**Finding the thickness of a film with (11-20) faces at which MgSiN2 (P3m1) reaches a set electron affinity**

At which thickness of a film with (11-20) faces does the electron affinity of MgSiN2 (P3m1) reach 3.583 eV, within 0.030 eV? PBE calculations in GPAW answer this. No setting other than 4.7, 6.2, 7.8 and 9.3 Å can be run.

A first calculation at 7.8 Å returns 3.100 eV. One run cannot show the direction for a value below the target. A run at 6.2 Å is added and gives 3.109 eV. The direction was right, the step too small. At 4.7 Å, further along, the value is 3.595 eV. The value falls within the tolerance, and no further runs are needed.